In search of the right share of Ru replaced by Rh: the linear thermal expansion coefficient at 300 K of AlRu (CsCl type)

Calculations with PET-OMAD-S, performed in UPET 0.3.1, are used to locate the share of Ru replaced by Rh at which AlRu (CsCl type) has a linear thermal expansion coefficient at 300 K of 8.53 ×10⁻⁶/K, within 0.06 ×10⁻⁶/K. Within this study, a crystal can be computed at 0, 33.3, 66.7 and 100 % only.

A first calculation at 100 % yields 9.53 ×10⁻⁶/K.
Since the first run already used an extreme setting and its result came out too high, there was no choice about the direction of the next step. That step was 66.7 %, with a result of 8.71 ×10⁻⁶/K.
Direction correct, distance too short: the next run goes on to 0 % and gives 8.24 ×10⁻⁶/K.
Drawing a straight line through the last two points places the target near 41 %. The run is made at 33.3 %, the nearest possible setting, and returns 8.49 ×10⁻⁶/K.
With this result inside the tolerance, the search is complete after four runs.